Finding the biaxial strain in the (0001) plane that gives MnSnO3 (R3c) its wanted density

For MnSnO3 (R3c), we search for the biaxial strain in the (0001) plane that yields a density of 6.091 g/cm³ within 0.010 g/cm³, running rigid-ion Morse calculations in LAMMPS. Runs are available at -2, -1, 0, +1 and +2 % and at no other settings.

Starting at 0 %, we find 6.234 g/cm³. The value so far is too high. Since stretching a crystal usually lowers its density, the search moves to +2 %, which gives 6.096 g/cm³. With this result inside the tolerance, the search concludes.